## Crystals that contain oxygen screened by band gap

The question is which of 11 crystals that contain oxygen reaches a band gap of 3.68 eV to within 0.10 eV. Candidates are calculated one after another with PBE+D3(BJ) in VASP. Before these calculations, all structures were relaxed with PBE. The mean atomic mass of each candidate is already known and is listed below.

```
candidate,mean atomic mass (u)
LaAlO3 (I4/mcm),42.8
SnTeO5 (Pnma),46.6
BaNa2SnO4 (P-6m2),45.8
RbLaO2 (R-3m),64.1
BaHgSeO (Pm),108.2
Al2O3 (R-3c),20.4
SnSiO4 (I4_1/amd),35.1
AlGaO3 (R-3),28.9
LaAgSO (P4/nmm),73.7
InGaZnO4 (R3m),44.8
Ge2N2O (Imm2),37.9
```

The choice is guided by earlier results for crystals that contain oxygen: in most of them, a higher mean atomic mass is accompanied by a smaller band gap.

The first candidate is RbLaO2, and its band gap comes out at 3.53 eV.

Below target. Next: SnTeO5, lower mean atomic mass (46.6 u). Result: 0.00 eV.

SnTeO5 does not follow the working rule: its result lies further from the target. The mean atomic mass cannot be the whole story, so the search proceeds. Since the value lies below the target, Al2O3 is chosen for its lower mean atomic mass of 20.4 u. Its result is 5.85 eV.

Estimate (straight line through the last two results): mean atomic mass about 30.1 u. Nearest remaining: AlGaO3 (28.9 u). Result: 3.74 eV.

That identifies the crystal in question, and the search stops here.